Task: among 10 crystals that contain silicon, find one whose Debye temperature is 461.67 K, within 10.00 K. Candidates are computed one after another. We use PBEsol in VASP. The table below lists the known mean atomic mass of each candidate.

<table>
<tr><th>candidate</th><th>structure</th><th>mean atomic mass (u)</th></tr>
<tr><td>ZnSiO3</td><td>R-3c</td><td>28</td></tr>
<tr><td>ZnAg2SiS4</td><td>I-4</td><td>55</td></tr>
<tr><td>LaIrSi3</td><td>I4mm</td><td>83</td></tr>
<tr><td>HfZn2SiO6</td><td>R3</td><td>43</td></tr>
<tr><td>Hf2SiGeO8</td><td>I-4</td><td>49</td></tr>
<tr><td>ZrSiO</td><td>P4/nmm</td><td>45</td></tr>
<tr><td>ZrRu2Si2</td><td>I4/mmm</td><td>70</td></tr>
<tr><td>SiGe</td><td>rock salt</td><td>50</td></tr>
<tr><td>Be2SiSnSbAs3</td><td>P1</td><td>64</td></tr>
<tr><td>Nb2SiS</td><td>P6_3/mmc</td><td>61</td></tr>
</table>

The choice rests on earlier results for crystals that contain silicon. There, a higher mean atomic mass mostly comes with a lower Debye temperature. The first calculation is for Nb2SiS. It yields 441.90 K. This is too low. So a crystal with a lower mean atomic mass comes next. That is ZnAg2SiS4, with a mean atomic mass of 55 u. It gives 265.72 K. The value for ZnAg2SiS4 moved further from the target. The tendency with mean atomic mass does not hold here. The search proceeds. Since the value is too low, the next choice is ZnSiO3, with a lower mean atomic mass of 28 u. The calculation returns 466.42 K. This crystal is the one we were looking for. The search ends.